To find a maximum atomic spin moment of 3.79 μB, within 0.08 μB, among 15 crystals that contain palladium, we evaluate the candidates one at a time with revPBE in FLEUR. The crystal structures rest on a relaxation with PBE, carried out before the present calculations. The table below collects the density of states near the Fermi level of every candidate, taken from earlier calculations.

\begin{tabular}{lrr}
\hline
candidate & structure & DOS within 0.2 eV of the Fermi level (states/eV per atom) \\
\hline
MnPdSb & half-Heusler & 0.31 \\
MnFePd6 & P4/mmm & 0.72 \\
FePd & R-3m & 0.91 \\
CoNiPd2 & Cmmm & 1.42 \\
Mn2PdIr & P4/mmm & 0.70 \\
CoNi2Pd & F-43m & 1.21 \\
Fe3NiPdPt & Pmm2 & 0.59 \\
Mn3NiPdPt & Pmm2 & 0.46 \\
Mn2PdRh & P4/mmm & 0.54 \\
FePd & P4/mmm & 0.68 \\
Ni2Pd & CdI2 type & 1.65 \\
Fe3Pd & Cu3Au type & 1.13 \\
FeNiPdPt & Cmmm & 1.00 \\
Co5Pd3 & P-6m2 & 1.05 \\
Mn2CoPd & P4/mmm & 0.46 \\
\hline
\end{tabular}

For crystals that contain palladium, earlier results link a higher density of states near the Fermi level to a smaller maximum atomic spin moment in most cases, and the search relies on this link. A calculation for Mn3NiPdPt, the first candidate, yields 3.93 μB. The value lies above the target, and Fe3NiPdPt, with a higher density of states near the Fermi level of 0.59 states/eV per atom, comes next. The calculation yields 2.97 μB. Since the value is too low, the search moves to Mn2PdRh, whose density of states near the Fermi level is lower at 0.54 states/eV per atom. Its result is 3.80 μB. With 3.80 μB, Mn2PdRh meets the target after three runs.